**Finding the biaxial strain in the (001) plane that gives BaAsF (Cmcm) a chosen volume per atom**

For BaAsF (Cmcm), we look for the biaxial strain in the (001) plane at which the volume per atom comes to 24.757 Å³, within 0.080 Å³. Each run is a calculation with rev-vdW-DF2 in CP2K. Calculations are available only at the following settings: -2, -1, 0, +1 and +2 %.

The search begins at +1 %, where the result is 24.543 Å³.

The value so far is too low. Since stretching a crystal usually gives it more volume, the next setting should lie on the side this indicates, so we try +2 %. It gives 24.943 Å³.

The results for +1 % and +2 % enclose the target of 24.757 Å³. These two settings are neighbours, so there is nothing in between to try, and neither result lies within the tolerance. The closest result is the one for +2 %, namely 24.943 Å³. On a straight line between the two, the target corresponds to roughly +1.5 %.